### Tuning the entropy at 298 K of CdTe (zinc blende) by share of Te replaced by Se

At which share of Te replaced by Se does CdTe (zinc blende) have an entropy at 298 K of 44.4 J/(K·mol of atoms), within 0.2 J/(K·mol of atoms)? To be answered by PET-OMAD-S calculations in UPET 0.3.1. Runs are available only at 25, 50, 75 and 100 %.

Run 1, at 100 %: 43.3 J/(K·mol of atoms). Result of the first run is below the target. That run already sat at the limit of the range, so the search can only move one way. 50 % gives 45.7 J/(K·mol of atoms). From a linear fit to the last two runs, target near 77 %. Closest setting 75 % gives 44.4 J/(K·mol of atoms). This is within the tolerance around the target of 44.4 J/(K·mol of atoms), so the search ends here after three runs.